We require the strain along [110] under uniaxial stress that brings the volume per atom of PtW (P4/mmm) to 15.495 Å³ (tolerance 0.007 Å³). Runs were made with UPET 0.3.1 at the PET-OMat-S level. Runs are limited to -4.5, -3, -1.5 and 0 %, and no intermediate settings are available.

We began at 0 %, which gives 15.590 Å³.

The result stands too high, and stretching a crystal usually gives it more volume. On that basis -3 % is chosen next and gives 15.495 Å³. The result is within tolerance of the target of 15.495 Å³, and the search closes here.